Screening crystals that contain germanium for a chosen effective hole mass

Which of 10 crystals that contain germanium has an effective hole mass of 1.701 mₑ, within 0.090 mₑ? We calculate the effective hole mass one candidate at a time with RPBE in GPAW. The relaxed structures come from PBE.

The table lists the band gap of each candidate from earlier calculations.

| candidate | structure | band gap (eV) |
|---|---|---|
| Hf2SiGeO8 | Immm | 1.64 |
| SiGeO4 | Pmn2_1 | 2.61 |
| Si2GeSnO8 | Pmmm | 1.60 |
| Li2Al2SiGe3O12 | P1 | 3.76 |
| TiGeO4 | Pmn2_1 | 1.62 |
| HfGeO4 | Cmmm | 1.57 |
| Ge8Sn4Te8Se3S | P3m1 | 0.56 |
| HfSiGe2N4O2 | P1 | 2.96 |
| Mg2SiGeO6 | R3 | 4.53 |
| Si4Ge5Sn | Imm2 | 0.35 |

For crystals that contain germanium, those with a larger band gap mostly have a larger effective hole mass. We use this to choose the next candidate.

The search begins with Li2Al2SiGe3O12. The result is 2.443 mₑ. Above target. HfSiGe2N4O2 has a smaller band gap, 2.96 eV, and gives 3.828 mₑ. This breaks the rule of thumb: HfSiGe2N4O2 lands further from the target. The band gap is only a rough guide. The search goes on. Since the result is too high, the next candidate has a smaller band gap: Si4Ge5Sn, at 0.35 eV, giving 0.110 mₑ. A straight line through the last two results puts the target at a band gap of about 1.47 eV. Of the remaining crystals, HfGeO4 comes nearest (1.57 eV). It gives 1.761 mₑ. The result meets the target of 1.701 mₑ, so this is our crystal.